At what pressure is the band gap of Zr2HfO6 (P-3m1) equal to 6.385 eV, within 0.005 eV? GLLB-SC calculations in GPAW give the answer. Atomic positions and cells were first relaxed with PBE. Runs are possible only at the following settings: 0, 2, 4 and 8 GPa.

At 8 GPa the result is 6.427 eV.

Starting at the extreme setting left a value that is too high. Every remaining setting lies on one side. The next run uses 4 GPa and gives 6.383 eV. That result is close enough to 6.385 eV. The search stops after two runs.